The biaxial strain in the (11-20) plane at which SiGe (R-3m) reaches a target density

We search for the biaxial strain in the (11-20) plane that sets the density of SiGe (R-3m) to 4.02 g/cm³ within 0.01 g/cm³. Each run uses Tersoff in LAMMPS 22 Jul 2025. Calculations are available only at -1.5, -1, -0.5 and 0 %.

We start at 0 %. This gives 3.93 g/cm³. The current result is too low. It is known that stretching a crystal usually lowers its density. This points to -1 %, which yields 3.99 g/cm³. A linear estimate places the target near -1.50 %. The closest available setting is -1.5 %. The run gives 4.02 g/cm³. This is within the tolerance, so no further run is needed.